To see where the c-axis product of resistivity and mean free path of TiN (rock salt) comes to 5.68 ×10⁻¹⁶ Ω m² within 0.03 ×10⁻¹⁶ Ω m², I varied the strain along [111] under uniaxial stress and calculated each case with PBEsol in VASP. Of all the settings, only -2, -1, +1 and +2 % are open to me for runs.

The first calculation was at +2 %. It came out at 6.29 ×10⁻¹⁶ Ω m². The value from my first run was too high, and that run had used the last setting available in that direction. That left one side only, so I tried -1 % and got 5.84 ×10⁻¹⁶ Ω m². From a linear estimate based on the last two results, the target should lie near -2.1 %. I ran the closest available setting, -2 %, and got 5.70 ×10⁻¹⁶ Ω m². Close enough to the target, so I stopped here.